**A worked example: the electronic permittivity of GaAlP2 (P-4m2) as a function of the biaxial strain in the (001) plane**

Using PBE in VASP, we will search for the biaxial strain in the (001) plane at which the electronic permittivity of GaAlP2 (P-4m2) comes to 9.376, allowing a deviation of 0.006. Keep in mind that runs can only be done at the following settings: -1, -0.5, 0, +0.5 and +1 %.

Starting at 0 %, the result is 9.345. The value is too low. To learn which way to move, we need a second point, so we run at +0.5 % and get 9.377. We are now within the tolerance, which ends the search after two runs. If we interpolate between the runs, the setting for exactly 9.376 comes out at about +0.484 %.